**Selection by longitudinal speed of sound among crystals that contain cobalt**

Among 12 crystals that contain cobalt, one with a longitudinal speed of sound of 5.07 km/s, within 0.08 km/s, is sought. The longitudinal speed of sound is calculated for one candidate at a time at the PET-OMat-S level with UPET. The table below lists the previously known mean atomic mass of each candidate.

```
candidate            mean atomic mass (u)
MnCo2Ni4Ru (Pmm2)                      64
Nb2MnCo3 (P6_3/mmc)                    70
ZnCo6P4 (P-6m2)                        49
CoPd2PtSi4 (Pm)                        72
Co3Ge2 (P-6m2)                         64
Fe2Co3Ni3 (P4mm)                       58
Co2NiRuSi8 (P2/m)                      42
Zr2TaCo3 (Cm)                          90
TiAl3CoNiRh2 (Amm2)                    57
Mn2Al3InCo2 (Fmmm)                     53
Al2CoNi (Pmma)                         43
Ba2Mg3Hf2Co2 (P2/m)                    91
```

For crystals that contain cobalt, it is known from earlier results that the longitudinal speed of sound is mostly lower where the mean atomic mass is higher. This relation is applied when candidates are chosen. A value of 6.05 km/s is obtained for Nb2MnCo3, the first candidate. Since this result is too high, a crystal with a higher mean atomic mass is selected next: Zr2TaCo3, with 90 u, which gives 4.44 km/s. The value falls short of the target, so a candidate with a lower mean atomic mass is chosen. For CoPd2PtSi4 (72 u), 5.42 km/s is obtained. The search was concluded without a match. Based on the results obtained and the selection rule applied, the sought crystal is expected to have a mean atomic mass between 72 u and 90 u, but no untried candidate falls within this interval. The closest result, 5.42 km/s, was obtained for CoPd2PtSi4.